For TaFeS4 (P-6m2), which biaxial strain in the (0001) plane gives a volume per atom of 17.690 Å³, within 0.080 Å³? Each run is a PBE+D3(BJ) calculation in VASP 6.6.1. The calculations can be done at -3, -1.5, 0, +1.5 and +3 % and at no other setting.

The first run is at 0 %. It gives 17.257 Å³.

Because stretching a crystal usually gives it more volume and the current value is too low, the next setting to try is +3 %. This yields 18.067 Å³.

From the last two runs, a straight line puts the target at about +1.6 %. At +1.5 % the value is 17.658 Å³.

That meets the tolerance, and the search stops after three runs.